At which biaxial strain in the (11-20) plane does the strain normal to the plane of Li16Nb2N8O (R-3) come to -0.66 %, give or take 0.08 %? We answer this with PET-OMat-S runs in UPET. The available settings are limited to -1.5, -0.75, +0.75 and +1.5 %, and the answer must be sought among these.

At -0.75 % the first run comes out at 0.45 %. With the value too high and knowing that a crystal that is stretched in a plane usually gets thinner across it, we step over to +0.75 %. That run gives -0.43 %. The last step helped but didn't reach the target. Next, +1.5 %, with -0.83 %. Between +0.75 % and +1.5 %, which sit next to each other among the available settings, the result passes through -0.66 %, but neither run lands within the tolerance. We keep +1.5 % as the closest, at -0.83 %. Drawing a straight line between the two gives about +1.18 % for the target.